The search looks for the strain along [001] under uniaxial stress that brings the volume per atom of Nb2AsP (Imm2) to 16.953 Å³ within 0.010 Å³, using PBE calculations in Quantum ESPRESSO 7.5. Each run must use one of the following settings: -1, 0, +1 and +2 %.

Starting at 0 %, the result is 16.869 Å³.

The value is too low, and stretching a crystal usually gives it more volume. The next setting is therefore +1 %, with a result of 16.949 Å³. The result lies within the tolerance of the target, and the search stops after two runs.